This study searches for the biaxial strain in the (0001) plane that brings the minimum direct gap of Cd2TeSe (R3m) to 0.24 eV, to within 0.01 eV, using PBE+D3(BJ) calculations in CP2K 2026.2. Runs can be performed at 0, +1, +2 and +3 %, and at no settings in between.

Starting from +3 %, the first result is 0.33 eV. The opening run sat at one end of the available settings, and the value it produced was too high. The remaining candidates all lie on one side, so +2 % comes next. Its result is 0.28 eV. From the last two runs, a linear estimate puts the target at about +1.2 %. The closest setting available is +1 %, and there the result is 0.24 eV. This meets the target of 0.24 eV within the tolerance, so the search stops after three runs.